Calculations with LDA in VASP determine at which thickness of a film with (10-10) faces the surface energy of NbSiC2 (P6_3mc) comes to 1.834 J/m² within 0.010 J/m². The available settings are limited to 5.5, 8.3, 11 and 13.8 Å.

Our starting point is 13.8 Å, with a result of 1.694 J/m².

The result at the extreme setting lies below the target, which leaves settings on a single side. Of these, 11 Å is the next to run, and it returns 1.783 J/m².

Since the previous step falls short, we proceed in the same direction to 8.3 Å, which yields 1.836 J/m².

This satisfies the tolerance, and the search concludes.